# Finding the biaxial strain in the (0001) plane that gives SnSeS (P3m1) its desired density

At which biaxial strain in the (0001) plane does the density of SnSeS (P3m1) reach 5.112 g/cm³, within 0.006 g/cm³? Calculations with PBE+D3 in SIESTA are used to answer this question. Within this study, a crystal can be computed at -1.6, -0.8, 0, +0.8 and +1.6 % only.

At 0 %, the starting point, the calculation returns 5.165 g/cm³. It is well established that stretching a crystal usually lowers its density. As the current result was too high, the setting +0.8 % was the sensible next choice, and it returned 5.131 g/cm³. On a linear estimate from the last two runs, the target lies near +1.25 %. The nearest setting on offer is +1.6 %, with a result of 5.112 g/cm³. The result falls within the tolerance, which concludes the search.